KNaTa2O6 (Amm2): locating a target density as a function of pressure

For KNaTa2O6 (Amm2), the pressure yielding a density of 7.06 g/cm³ to within 0.02 g/cm³ is sought. PBEsol calculations with VASP 6.6.1 are used for this purpose. No settings other than 0, 2.5, 5, 7.5 and 10 GPa were available for the calculations.

An initial run at 0 GPa yields 6.90 g/cm³. Because pressure raises the density and the current value was too low, 2.5 GPa was chosen for the next run, giving 6.99 g/cm³. From a straight line through the two most recent results, the target is expected at about 4.4 GPa. At 5 GPa, the nearest available setting, 7.06 g/cm³ is obtained. The result falls within the tolerance, and the search was terminated at this point.